**A search over the thickness of a film with (110) faces for a chosen minimum direct gap of LaSO (Cmce)**

At which thickness of a film with (110) faces does the minimum direct gap of LaSO (Cmce) reach 2.40 eV, within 0.02 eV? We answer this with a series of r2SCAN+D3(BJ) calculations in the unnamed plane-wave code. Only the settings 5.4, 8, 10.7 and 13.4 Å were available for the calculations, and any answer must be drawn from them.

The search opens with a run at 10.7 Å, which gives 2.30 eV.

The value is too low. Because one run cannot indicate the direction, a second one at 8 Å is needed, and it gives 2.39 eV. This meets the target of 2.40 eV within the tolerance, and the search stops.